**Adjusting biaxial strain in the (0001) plane to reach a target volume per atom in Cs3Sb2I9 (P-3m1)**

The aim is to find the biaxial strain in the (0001) plane at which the volume per atom of Cs3Sb2I9 (P-3m1) reaches 49.623 Å³, within 0.100 Å³, using PBE calculations in VASP 6.6.1. At present, the calculations can be carried out at 0, +0.8, +1.6 and +2.4 % only.

The search begins at 0 %, which gives 49.418 Å³.
Our value at this stage is too low, and stretching a crystal usually gives it more volume. The next setting is therefore +0.8 %, with a result of 49.925 Å³.
No available setting gives a result within the tolerance. The target 49.623 Å³ falls between the results for 0 % and +0.8 %, two neighbours, and 0 % comes closest at 49.418 Å³. Interpolating in a straight line gives about +0.32 %.